At which share of In replaced by Ga does the density of In (I4/mmm) reach 7.07 g/cm³, within 0.04 g/cm³? Calculations with PBEsol in the unnamed plane-wave code answer this. Keep in mind that the crystal can be computed at 0, 37.5, 50, 87.5 and 100 % only.

A first run is made at 100 %, and it gives 6.53 g/cm³. Next comes 50 %, which gives 7.05 g/cm³. It is chosen because the first run, made at the extreme setting, gave a value that was too low, so only settings on the opposite side are left to try. The search is therefore complete after two runs, with the result within the tolerance.